At which biaxial strain in the (001) plane does the density of CsCdF3 (cubic perovskite) reach 5.662 g/cm³, within 0.009 g/cm³? We answer this with PBEsol calculations in GPAW. Runs are only possible at the settings -2.4, -1.6, -0.8 and 0 %.

The first run, at -0.8 %, gives 5.725 g/cm³. So far the result is too high. It is known that stretching a crystal usually lowers its density, so 0 % is the next setting to try. It gives 5.667 g/cm³. This matches the target of 5.662 g/cm³ within tolerance. The search stops after two runs.